# Search among crystals of four elements for a specified longitudinal speed of sound

A longitudinal speed of sound of 3.955 km/s, within 0.100 km/s, was sought among 10 crystals of four elements by calculating one candidate at a time with PET-OMat-S in UPET. The candidates are listed below together with their volume per atom, as determined in earlier calculations.

| candidate | structure | volume per atom (Å³) |
|---|---|---|
| ZrHfTaN3 | P3m1 | 11.491 |
| MgGePb2N4 | Ama2 | 15.838 |
| Cr4CdCoO8 | F-43m | 11.486 |
| Zn2AlAgS4 | I-42m | 20.905 |
| AlIn2Sb2P | I-4m2 | 30.878 |
| NbCoRuMo | Pmmm | 14.532 |
| MnCoNiPd | Pmmm | 12.522 |
| NbVCrN3 | P-62c | 10.142 |
| CoPdSiGe | Pm | 14.039 |
| Cs2ZrZn3F12 | R-3m | 17.912 |

Earlier results for crystals of four elements show that those with a larger volume per atom mostly have a lower longitudinal speed of sound. This relation was used to guide the choice of candidates.

The first candidate is MgGePb2N4, whose longitudinal speed of sound was calculated as 4.264 km/s. The target having been exceeded, Cs2ZrZn3F12 was chosen for its larger volume per atom of 17.912 Å³. Its calculation gave 3.971 km/s. At 3.971 km/s, the result for Cs2ZrZn3F12 meets the target, and the search was concluded after two runs.